Using PBE in GPAW 26.7.0, we look for the biaxial strain in the (0001) plane at which LuYO3 (P3m1) reaches an effective electron mass of 0.412 mₑ, allowing a deviation of 0.005 mₑ. We cannot choose the setting freely, because runs are possible only at -3, -1.5, 0, +1.5 and +3 %.

We start at 0 % and obtain 0.457 mₑ. Too high, then. To learn which way to go, a second run is made at +1.5 %, and it gives 0.433 mₑ. From a straight line through the two latest points, the target should lie near +2.8 %. The closest setting available, +3 %, yields 0.412 mₑ. Since this lies within the tolerance, no further runs are needed. In total the search took three runs.